Among 10 crystals of space group Cc, the aim is to find one whose mean nearest-neighbour distance is 2.57 Å, within 0.03 Å. Each candidate is calculated in turn with SevenNet-0 using SevenNet 0.13.0. For each candidate, the mean atomic mass is already known:

| candidate | mean atomic mass (u) |
|---|---|
| Li2GeS3 | 30.4 |
| Ge3Sn3N8 | 49.0 |
| Si3Ge3N8 | 29.6 |
| SiGeN2O | 28.9 |
| GaIn2P3 | 65.4 |
| SiPb2N4 | 71.2 |
| GaIn2N3 | 56.9 |
| GaCdCuS3 | 57.0 |
| GaIn2Sb3 | 110.8 |
| GaIn2As3 | 87.4 |

Earlier results for crystals of space group Cc show that those with a higher mean atomic mass mostly have a larger mean nearest-neighbour distance. This guides the choice of the next candidate.

1. The calculation for Li2GeS3, the first candidate, gives 2.28 Å.
2. The value falls short of the target. Next is Ge3Sn3N8, which has a higher mean atomic mass (49.0 u), and it gives 1.91 Å.
3. With Ge3Sn3N8, the value moved the wrong way despite the rule of thumb, showing that the mean atomic mass alone does not decide the outcome. The search continues from here. Since the value is too low, the search turns to a higher mean atomic mass, choosing GaIn2As3 (87.4 u). It gives 2.56 Å.

This crystal is the one that was looked for, so the search ends after three runs.